Goal: find, among 16 crystals that contain arsenic, a crystal whose minimum direct gap is 0.809 eV give or take 0.070 eV. Method: LDA, code: CP2K, one crystal per run. From earlier calculations we already know the volume per atom of every candidate. Here they are:

| candidate | volume per atom (Å³) |
|---|---|
| AlGa2AsP2 (I-4m2) | 20.612 |
| Al3Ga5As5P3 (P3m1) | 21.318 |
| As2Te2S (R3m) | 23.828 |
| Sb2As2Te3S3 (Cm) | 25.239 |
| B4AsP3 (R3m) | 11.784 |
| In4AsP3 (Pmm2) | 25.548 |
| AlIn2AsP2 (P3m1) | 24.029 |
| Ca3AsF3 (Pm-3m) | 20.754 |
| AlIn3As2P2 (Cm) | 24.796 |
| MoAsF (R3m) | 15.332 |
| Al3AsP2 (Pmn2_1) | 20.744 |
| Al2GaSb2As (Cm) | 26.085 |
| AlIn2As3 (P3m1) | 25.773 |
| Al2Ga3As5 (R3m) | 22.258 |
| As2Se3 (Pnma) | 22.941 |
| Ca2AsI (R-3m) | 28.921 |

A useful guide for crystals that contain arsenic: in earlier results, a larger volume per atom mostly came with a smaller minimum direct gap. We choose candidates with this in mind.

First up is B4AsP3, with a result of 2.752 eV. The result is above the target. We move to a larger volume per atom and pick As2Se3 (22.941 Å³), which gives 0.663 eV. Drawing a straight line through the last two points, we expect the target near a volume per atom of 22.161 Å³. So we take Al2Ga3As5 (22.258 Å³) and get 0.844 eV. The result lies within the tolerance, so this crystal is the one we wanted.